Finding the biaxial strain in the (0001) plane at which W4Se5S3 (P3m1) reaches a target band gap

We determine at what biaxial strain in the (0001) plane the band gap of W4Se5S3 (P3m1) comes to 0.687 eV within a tolerance of 0.006 eV. The calculations are carried out with LDA in SIESTA. The geometries entering the calculations had been obtained earlier by relaxation with PBE+D3(BJ). Runs are available at -2, -1, 0, +1 and +2 % and at no other setting.

Starting at +2 %, we obtain 0.521 eV. With the first run placed at the outermost setting and its result below the target, every remaining candidate lies on one side. The next step is 0 %, and it gives 0.684 eV. The target of 0.687 eV is thus met within the tolerance, which concludes the search.